We seek the biaxial strain in the (0001) plane at which SiGe3Sn2 (P3m1) has an in-plane stress of 0.9 GPa. A deviation of 0.2 GPa is accepted. The in-plane stress is calculated with PBEsol, using GPAW. Only the settings -1.5, -0.75, +0.75 and +1.5 % can be computed. Values between them are not available.

The first setting is +1.5 %. It gives 2.0 GPa. The current value is too high. We recall that more stretching needs more tensile stress. This points to +0.75 % as the next setting, and the calculation gives 1.0 GPa. That value falls within the tolerance, and the search stops here.